**Finding a crystal with a chosen minimum direct gap among crystals of two elements**

Among 11 crystals of two elements, one with a minimum direct gap of 4.57 eV, within 0.10 eV, is to be found. Candidates are calculated one by one with LDA in Elk. Before these calculations, the structures were relaxed with a different method, rev-vdW-DF2.

We already know the mean atomic mass of all candidates:

| candidate | structure | mean atomic mass (u) |
|---|---|---|
| GeTe | rock salt | 100.1 |
| GaN | Fmm2 | 41.9 |
| CdS | P3_221 | 72.2 |
| SrO | P4/nmm | 51.8 |
| HfS2 | CdI2 type | 80.9 |
| BN | NiAs type | 12.4 |
| InCl | Cmcm | 75.1 |
| SiC | zinc blende | 20.0 |
| WSe2 | R3m | 113.9 |
| WS2 | P6_3/mmc | 82.7 |
| ZnCl2 | CdI2 type | 45.4 |

Since earlier results for crystals of two elements show the minimum direct gap mostly falling as the mean atomic mass rises, we choose candidates with this in mind. We start with WS2. The calculation gives 1.78 eV. The value falls short, which points to a crystal with a lower mean atomic mass. For SiC (mean atomic mass 20.0 u) the calculation yields 4.50 eV. This crystal meets the requirement, and we stop here after two runs.